Question: what pressure gives SiO2 (P4_12_12) a band gap of 7.722 eV, within 0.020 eV? The runs below use HSE06+D4 as implemented in the unnamed code. Structures had been relaxed with PBEsol prior to these runs. Runs are available at 0, 1.5, 3 and 6 GPa and at no other settings.

I start at 0 GPa and obtain 7.371 eV.

My first run used the setting at one end of the range, and its result came out too low. That leaves only settings on one side, so I ran 3 GPa next, which gives 7.677 eV.

Right direction, but too short a step. I continue to 6 GPa and get 7.795 eV.

The search ends without a match. Results for 3 GPa and 6 GPa, adjacent settings, fall on either side of 7.722 eV, and both are outside the tolerance. 3 GPa comes closest at 7.677 eV. Interpolating linearly between them, I estimate the target setting at about 4.1 GPa.